Looking for a crystal with a chosen entropy at 298 K among crystals of three elements

My aim was to find a crystal among 12 crystals of three elements with an entropy at 298 K of 29.52 J/(K·mol of atoms), allowing a deviation of 0.90 J/(K·mol of atoms). Each candidate was calculated separately with PET-OMAD-S in UPET. I started from earlier calculations of the mean nearest-neighbour distance, which I collected for all candidates in this table:

```
candidate     structure  mean nearest-neighbour distance (Å)
HfTiN2           P4/mmm                               2.1819
Na4ICl3           Pm-3m                               2.9353
Li2AuGe           F-43m                               2.6587
SrHBr            P4/nmm                               2.7087
LaAgSb2          P4/nmm                               3.0245
SrAgP          P6_3/mmc                               2.7582
Zr3InN4           Pm-3m                               2.2945
YZrB4              Pmmm                               2.0783
PtIrSi     half-Heusler                               2.4307
TiNiSb     half-Heusler                               2.5422
MgGeAs2           I-42d                               2.4823
LiInGe     half-Heusler                               2.7241
```

Since earlier results for crystals of three elements show that a larger mean nearest-neighbour distance mostly means a higher entropy at 298 K, I used the mean nearest-neighbour distance to decide where to look next.

1. The first candidate I calculated was LaAgSb2, and its entropy at 298 K came out as 46.57 J/(K·mol of atoms).
2. Since the result was above the target, I moved to a smaller mean nearest-neighbour distance and tried MgGeAs2 (2.4823 Å), which gave 33.47 J/(K·mol of atoms).
3. A linear estimate from the last two results pointed to a mean nearest-neighbour distance of about 2.3188 Å. I picked Zr3InN4, with 2.2945 Å, as the closest remaining crystal and obtained 20.69 J/(K·mol of atoms).
4. I drew a straight line through my last two results, which reaches the target at a mean nearest-neighbour distance of roughly 2.4243 Å. I therefore chose PtIrSi, whose mean nearest-neighbour distance is 2.4307 Å, and got 29.76 J/(K·mol of atoms).

This crystal matches the target of 29.52 J/(K·mol of atoms) within the tolerance, which ended my search.